### Screening crystals of space group I-42m by band gap

Here the goal is a band gap of 1.8 eV, to within 0.1 eV, among 9 crystals of space group I-42m. I did the calculations one by one with PBEsol in GPAW 26.7.0.

Earlier calculations give the mean nearest-neighbour distance of each candidate, listed in the table below.

```
candidate   mean nearest-neighbour distance (Å)
Tl2NiSnTe4                               2.7347
Zr2HfTiO8                                1.9764
Al3InP4                                  2.3887
Cu3SbS4                                  2.2925
In2CdGeP4                                2.4176
Si7Sn                                    2.3803
CdCu2GeSe4                               2.4233
SrHfAl2O6                                1.9811
CaTi2PbO6                                2.0694
```

Among crystals of space group I-42m, a larger mean nearest-neighbour distance has mostly gone with a smaller band gap in earlier results. I relied on that when picking candidates.

First I calculated Al3InP4 and got 1.6 eV.

To bring the value up, Si7Sn is chosen for its smaller mean nearest-neighbour distance (2.3803 Å). Result: 0.3 eV.

That result for Si7Sn goes against the trend, so the mean nearest-neighbour distance alone doesn't decide it. I continued from this point. To bring the value up, CaTi2PbO6 is chosen for its smaller mean nearest-neighbour distance (2.0694 Å). Result: 1.8 eV.

So this crystal is the answer, after three runs.